Using PBEsol in VASP 6.6.1, the mean nearest-neighbour distance is calculated for one candidate after another, in order to find which of 17 crystals that contain hafnium reaches 2.388 Å within 0.030 Å.

The candidates are listed below together with their known mean atomic mass.

```
candidate            mean atomic mass (u)
Hf2NbVN4 (Cm)                        69.6
Hf2Si3PbN8 (C2)                      54.3
HfSi3O8 (P3)                         32.6
HfTi5C2N2 (C2)                       47.0
ZrHfSiO6 (P3m1)                      43.8
HfSi2Ge2Sn3O16 (P1)                  41.3
HfTiCrN3 (Imm2)                      53.4
Hf3Si2Ge2SnO16 (C2)                  46.3
Hf3SnPb2O9 (P4/mmm)                  80.8
ZrHfFe4 (F-43m)                      82.2
Sr2HfPbO6 (C2/m)                     65.7
CaHfAg7Hg3 (Pm)                     131.3
Na5Li3HfO6 (R3)                      27.4
Zr2HfVN4 (Pmm2)                      58.5
HfGeO4 (I4_1md)                      52.5
HfTi2VN4 (Pmm2)                      47.6
HfTiCo4Ge4 (Cmmm)                    75.3
```

The choice is guided by earlier results for crystals that contain hafnium: where the mean atomic mass is higher, the mean nearest-neighbour distance is mostly larger as well.

The first candidate is CaHfAg7Hg3, whose mean nearest-neighbour distance comes out as 2.882 Å. To lower the result, the search moves to a lower mean atomic mass: ZrHfFe4, with 82.2 u, gives 2.575 Å. The last two results, joined by a straight line, point to a mean atomic mass of about 52.3 u. The nearest candidate left is HfGeO4 (52.5 u), which gives 1.915 Å. A straight line through the last two results puts the target at a mean atomic mass of about 73.8 u. Of the crystals left, HfTiCo4Ge4 comes nearest, with 75.3 u. It gives 2.392 Å. The search is thus complete: this crystal meets the requirement within the tolerance.